We ask at which pressure the lattice parameter c of TiO2 (P6_3/mmc) reaches 9.491 Å, within 0.010 Å. LAK calculations in VASP 6.6.1 answer this. Calculations are available only at 0, 2, 4, 6 and 8 GPa.

At 6 GPa, the result is 9.512 Å. So far the value is too high. The next setting is 8 GPa, chosen because pressure usually shortens the lattice parameters. It gives 9.460 Å. Results for 6 GPa and 8 GPa enclose the target of 9.491 Å. These settings are neighbours, and both miss the tolerance. The best result is 9.512 Å, for 6 GPa. Interpolating linearly gives an estimate of about 6.8 GPa.